Tuning the volume per atom of YHg (CsCl type) through the biaxial strain in the (001) plane

For YHg (CsCl type), the biaxial strain in the (001) plane is varied until the volume per atom reaches 25.00 Å³ within 0.03 Å³, with each run calculated by PBEsol in VASP. At settings other than -2, -1, 0, +1 and +2 %, no runs could be done.

Starting at -2 % gives a value of 24.33 Å³. Up to this point the value was too low. It is known that stretching a crystal usually gives it more volume, so the search moved to -1 % and obtained 24.47 Å³. From a straight line through the last two runs, the target should be reached near +2.8 %. The run at +2 %, the nearest available setting, gives 25.00 Å³. This is within the tolerance, so the search ended after three runs.